# Which of the films that contain zinc has the wanted ionisation energy

Goal: find, among 13 films that contain zinc, a crystal whose ionisation energy is 5.74 eV within 0.06 eV. Calculations use PBEsol+D3(BJ) in GPAW 26.7.0, one candidate at a time. The geometries used here come from an earlier relaxation with PBE.

Earlier calculations already give the band gap of every candidate, listed below.

```
candidate	crystal structure	film	band gap (eV)
MgZnO2(001)	–	9 Å, Zn at the surface	1.3
ZnCdSeS(11-20)	P3m1	4.1 Å	2.5
Zn2CdS3(100)	I-4m2	5.9 Å	2.0
ZnSiN2(11-20)	R3m	7.6 Å	1.2
Mg2ZnSnO4(001)	–	9 Å, Sn at the surface	1.8
ZnSe(110)	zinc blende	6.1 Å	1.9
Zn2SeS(11-20)	P3m1	9.9 Å	2.0
ZnHg2SeS2(11-20)	P3m1	8.3 Å	1.0
ZnCdTe2(11-20)	R3m	9.0 Å	1.5
MgZnF4(100)	P-42_1m	9.5 Å	4.5
HgZnTe2(11-20)	R3m	4.5 Å	1.7
ZnBeSe2(110)	I-42d	9.7 Å	2.6
ZnO(10-10)	wurtzite	11.4 Å	0.9
```

Guiding the choice: in earlier results for films that contain zinc, those with a larger band gap mostly had a higher ionisation energy.

1. First candidate: ZnBeSe2(110), with an ionisation energy of 5.87 eV.
2. With the value too high, ZnCdSeS(11-20) comes next for its smaller band gap of 2.5 eV, and it gives 6.17 eV.
3. Against expectation, ZnCdSeS(11-20) lands further from the target. Clearly band gap is not the only factor, and the search continues. With the value too high, Zn2CdS3(100) comes next for its smaller band gap of 2.0 eV, and it gives 5.94 eV.
4. The two most recent results, joined by a straight line, point to a band gap of roughly 1.6 eV. HgZnTe2(11-20), with 1.7 eV, is the nearest remaining candidate, and its calculation gave 5.26 eV.
5. The linear estimate from the last two results is a band gap of about 1.9 eV. Of the crystals left, ZnSe(110), at 1.9 eV, is nearest, and it gives 5.76 eV.

That matches the target within tolerance, and the search ends with this crystal.